This entry searches 9 crystals of space group P4/mmm for a phonon-limited resistivity at 300 K of 20 μΩ cm, allowing a deviation of 1 μΩ cm. Each candidate is calculated separately with PBEsol in the unnamed code.

The Drude plasma energy of each candidate, known from earlier calculations, is listed in the table below.

```
candidate  Drude plasma energy (eV)
TiRu2Ge                        3.48
TiMoGe4                        4.33
Ta2VMo3                        7.75
NbNi2Rh                        2.94
TiWGe4                         4.54
Al3Rh2Ru                       4.88
Al3Co2Ag                       4.44
Ta2NbMo3                       7.93
AlGaRu2                        7.34
```

For crystals of space group P4/mmm, previous results indicate that the phonon-limited resistivity at 300 K is mostly lower where the Drude plasma energy is higher. The choice of the next candidate is based on this trend.

Starting with TiRu2Ge, one obtains a phonon-limited resistivity at 300 K of 26 μΩ cm.

A higher Drude plasma energy is called for, as the last value was too high. For TiWGe4, with a Drude plasma energy of 4.54 eV, the calculation gives 17 μΩ cm.

The last two results, joined by a straight line, suggest a Drude plasma energy of about 4.19 eV. Among the candidates not yet calculated, TiMoGe4 (4.33 eV) is closest. It gives 20 μΩ cm.

This crystal is the one sought, and the search concludes after three runs.